The density of Ca6As2Br3Cl3 (P-4m2) depends on the share of Cl replaced by I. We seek the setting that gives 3.659 g/cm³, within 0.030 g/cm³, using calculations with PBEsol in VASP. The search is restricted to the settings at which runs can be performed, namely 0, 33.3, 66.7 and 100 %.

A first calculation at 100 % gives a value of 3.866 g/cm³. The first run was made at the extreme setting, and the value obtained is too high. Only settings on one side remain, so 33.3 % is taken next. It gives 3.414 g/cm³.

A linear estimate from the last two results places the target near 69 %. We therefore run at 66.7 %, the nearest setting available, and obtain 3.648 g/cm³. This value is close enough to 3.659 g/cm³, and the search is complete after three runs.

The table that follows records each of the preceding runs, listed in the order in which they were carried out.

\begin{tabular}{lr}
\hline
share replaced (\%) & density (g/cm³) \\
\hline
100 & 3.866 \\
33.3 & 3.414 \\
66.7 & 3.648 \\
\hline
\end{tabular}